Which biaxial strain in the (0001) plane gives CdPbTeSe (R3m) a density of 7.50 g/cm³, within 0.01 g/cm³? Calculations with PBE in VASP settle this. We pick the answer from -1.5, -1, -0.5 and 0 %, because those are the only settings we can run.

At 0 %, the first calculation yields 7.47 g/cm³. With the value too low, we turn to -1 %, because stretching a crystal usually lowers its density. This run gives 7.54 g/cm³.

From the last two runs, a linear estimate gives about -0.43 %. The nearest setting we can use is -0.5 %, and it gives 7.50 g/cm³. With this result inside the tolerance, the search is complete.